**Determination of the pressure at which NiPt2Ge2 (Amm2) attains a prescribed lattice parameter b**

Calculations with PBE, performed in VASP, are used to find the pressure that brings the lattice parameter b of NiPt2Ge2 (Amm2) to 3.429 Å within 0.006 Å. The set of settings for which runs are possible is limited to 0, 2.5, 5 and 7.5 GPa.

The search is started at 0 GPa, which yields 3.472 Å. The last value was found to be too high. This points to the side of 5 GPa, because pressure usually shortens the lattice parameters, and a value of 3.393 Å was obtained with that setting.

A linear estimate from the last two runs places the target at about 2.7 GPa. The calculation is therefore performed at 2.5 GPa, the closest available setting, and yields 3.430 Å. Since the deviation from 3.429 Å is within the tolerance, this setting was accepted and the search was terminated after three runs.